### Pt4Si3Ge (Pm): the strain along [100] under uniaxial stress needed for a target uniaxial stress

The aim is the strain along [100] under uniaxial stress at which the uniaxial stress of Pt4Si3Ge (Pm) comes to 3.03 GPa, within 0.30 GPa. The runs use LDA in SIESTA 5.4.2. Calculations are available only at -2, -1, +1 and +2 %.

Starting at -1 %, the value is -1.70 GPa. So far the result is too low. Because more stretching needs more tensile stress, the search moves to +2 %. The result there is 2.90 GPa. The result lies close enough to 3.03 GPa, within the tolerance, and the search is complete.